My question here is which of 8 films with (111) faces reaches a surface energy of 2.3 J/m², with a tolerance of 0.1 J/m². I answered it by calculating candidates one after another with PET-OMat-S in UPET 0.3.1.

The following table summarises the mean nearest-neighbour distance of each candidate, taken from calculations carried out earlier.

| candidate | crystal structure | film | mean nearest-neighbour distance (Å) |
|---|---|---|---|
| TiZn3(111) | Cu3Au type | 8.9 Å | 2.6660 |
| Fe3Ni(111) | Cu3Au type | 10.0 Å | 2.4494 |
| Fe3Pt(111) | Cu3Au type | 4.2 Å | 2.5433 |
| Fe3Ge(111) | Cu3Au type | 4.2 Å | 2.4717 |
| Ag3Pt(111) | Cu3Au type | 4.6 Å | 2.8035 |
| LiZn(111) | Fd-3m | 10.7 Å | 2.6028 |
| Mg2Ge(111) | antifluorite | 3.7 Å | 2.7313 |
| TiGa3(111) | Cu3Au type | 4.5 Å | 2.7163 |

In earlier results for films with (111) faces, the mean nearest-neighbour distance and the surface energy have mostly moved in opposite directions, a larger mean nearest-neighbour distance going with a lower surface energy. I follow this trend in picking the next candidate. The search starts with LiZn(111). Its surface energy is 0.7 J/m². As the value is too low, I went on to Fe3Ni(111), whose mean nearest-neighbour distance of 2.4494 Å is smaller. The calculation gives 2.3 J/m². The search is over: this is the crystal that meets the target of 2.3 J/m².